Tuning the minimum direct gap of GaIn3Se2S2 (P3m1) by biaxial strain in the (0001) plane

For GaIn3Se2S2 (P3m1), the biaxial strain in the (0001) plane is sought at which the minimum direct gap equals 2.0 eV to within 0.1 eV. The runs use PBE0@PBE in GPAW 26.7.0. All structures used here had first been relaxed with PBE+D3(BJ). Calculations can be done at -1.5, 0, +1.5 and +3 % and at no other setting.

Starting at 0 %, the result is 1.7 eV. The value is too low. Since a single run does not show the direction, a second one follows at +1.5 % and gives 1.2 eV.

By a linear estimate from the last two runs, the target lies at about -0.9 %. The next run is at -1.5 %, the nearest available setting, and gives 2.1 eV. With this value the target of 2.0 eV is met, and no further run is needed.

The runs discussed so far appear in the table below, in chronological order.

```
strain (%)	minimum direct gap (eV)
0	1.7
1.5	1.2
-1.5	2.1
```